At which biaxial strain in the (10-10) plane does Al3Ga2As5 (R3m) have a density of 4.36 g/cm³? A deviation of up to 0.01 g/cm³ is accepted. The search uses PET-OMat-S calculations run in UPET. Runs are possible only at the following settings: -4.5, -3, -1.5 and 0 %.

The first setting is 0 %. It yields 4.18 g/cm³.

Status: the value is too low. Known relation: stretching a crystal usually lowers its density. Next setting: -1.5 %. Result: 4.27 g/cm³.

A linear estimate from the last two runs gives about -3.0 %. The closest setting available is -3 %. The run there gives 4.36 g/cm³.

This lies within the tolerance. The search ends after three runs.

All runs from this protocol are collected in the following table. They appear in the order of execution.

| strain (%) | density (g/cm³) |
|---|---|
| 0 | 4.18 |
| -1.5 | 4.27 |
| -3 | 4.36 |